Which of the 11 crystals that contain aluminium has a minimum direct gap of 4.6 eV, to within 0.2 eV? The minimum direct gap is calculated for one candidate at a time with PBEsol in SIESTA. All structures were first relaxed with PBE and then used unchanged in the calculations. The mean atomic mass of each candidate is already known and is listed below.

```
candidate   structure  mean atomic mass (u)
ScAlO3            R3c                 23.99
YAlO3            R-3c                 32.78
Sc2AlGaO6          R3                 28.26
Sc2AlIn2N5       I4mm                 41.66
SrAl4PbTe8       P422                101.68
AlBiO4         P3_121                 49.99
GaAlAs2          P3m1                 61.64
Sc3AlInN5         R3m                 34.67
Ga3AlN4          P3m1                 36.52
TaAlO4           C2/m                 45.32
TaAlO4         Cmc2_1                 45.32
```

In earlier results for crystals that contain aluminium, crystals whose mean atomic mass is higher mostly have a minimum direct gap that is smaller. This trend steers the search.

1. For the first candidate, Sc3AlInN5, the result is 1.6 eV.
2. The result lies below the target. We therefore move to a lower mean atomic mass and try Sc2AlGaO6 (28.26 u), which gives 4.3 eV.
3. Drawing a straight line through the two most recent results points to a mean atomic mass near 27.55 u. We therefore try ScAlO3 (23.99 u) and obtain 4.7 eV.

This is the crystal the search was looking for, so it ends here.